Screening of crystals that contain arsenic by volume per atom

To identify which of 10 crystals that contain arsenic had a volume per atom of 35.24 Å³ within 0.60 Å³, the candidates were calculated individually with PBE in VASP.

Values of the mean atomic mass, already known for every candidate, are given in the table below.

\begin{tabular}{lrr}
\hline
candidate & structure & mean atomic mass (u) \\
\hline
AlGa3As2P2 & R3m & 56 \\
Zr4Ni3As8 & P-4m2 & 76 \\
Al3Ga3As5P & P3m1 & 58 \\
Cs2PdAs2 & Cmcm & 104 \\
Al6SbAs2P3 & C2 & 44 \\
Cs2NiAs2 & Cmcm & 95 \\
Sb5As3 & R3m & 104 \\
AlGa3AsP3 & Cm & 50 \\
HgAs2O6 & P-31m & 50 \\
In2AsP & P3m1 & 84 \\
\hline
\end{tabular}

Earlier work on crystals that contain arsenic had shown a general tendency for a higher mean atomic mass to accompany a larger volume per atom, and the search followed this tendency.

The first calculation, for AlGa3AsP3, yielded 21.52 Å³.

To raise the result, a candidate with a higher mean atomic mass was selected, namely Cs2NiAs2 (95 u). It gave 33.16 Å³.

As the value fell short of the target, the next candidate was Cs2PdAs2, whose mean atomic mass was higher at 104 u. The result was 35.59 Å³.

This result identified the crystal that had been sought, after three runs.